Using PBE in VASP 6.6.1, we calculate the density of 10 crystals of space group P-43m one at a time until one reaches 1.54 g/cm³, within 0.20 g/cm³. The known mean atomic mass of each candidate is shown below.

```
candidate     mean atomic mass (u)
MgZn3Se4                        67
Ge3Sn5                         101
Mg3Zn3P4                        39
Na3AgI4                         86
CdHg3Te4                       153
Co3Ni5Mo4Sn4                    83
Na3LiCl4                        27
Hf4Si3GeO16                     47
Al4PN3                          23
Co4N                            50
```

Earlier results give a useful pointer here: among crystals of space group P-43m, those with a higher mean atomic mass tend, in most cases, to have a higher density as well.

Starting with CdHg3Te4, we obtain a density of 6.92 g/cm³. Since the value is too high, we move to a crystal with a lower mean atomic mass, namely MgZn3Se4 at 67 u. Its result is 4.56 g/cm³. This is too high, so a crystal with a lower mean atomic mass is chosen next: Na3LiCl4, with a mean atomic mass of 27 u. It gives 1.63 g/cm³. This crystal is therefore the one being looked for, and the search stops.